We searched 10 crystals that contain zinc for a crystal whose effective hole mass equals 0.29 mₑ to within 0.03 mₑ, calculating one candidate at a time with PBE in Quantum ESPRESSO 7.5.

The band gap of each candidate, known from earlier calculations, is listed below.

| candidate | structure | band gap (eV) |
|---|---|---|
| Zn5Se3S2 | I-4m2 | 1.408 |
| Mg5ZnSe6 | Cmmm | 0.619 |
| ZnAlInS4 | R3m | 1.287 |
| ZnCd3S4 | P-4m2 | 1.143 |
| CaZnCdS3 | P3m1 | 1.514 |
| MgZn2Hg3S6 | P3m1 | 0.319 |
| MgZn3SeS3 | R3m | 1.576 |
| Ca8ZnCdO10 | R-3m | 2.582 |
| Mg2Zn5CdS8 | R3m | 1.696 |
| ZnCd4Te5 | Imm2 | 0.611 |

Candidates were selected using the trend found earlier for crystals that contain zinc: a larger band gap mostly came with a larger effective hole mass.

The first candidate was MgZn2Hg3S6, for which the effective hole mass came out as 0.19 mₑ. As the last result was too low, the search moved to a larger band gap and took ZnCd4Te5 (0.611 eV), giving 0.14 mₑ. The rule of thumb failed for ZnCd4Te5, whose result lay further from the target. The band gap alone was therefore not decisive, and the search went on. As the last result was too low, the search moved to a larger band gap and took ZnCd3S4 (1.143 eV), giving 0.30 mₑ. This crystal met the requirement, and the search ended after three runs.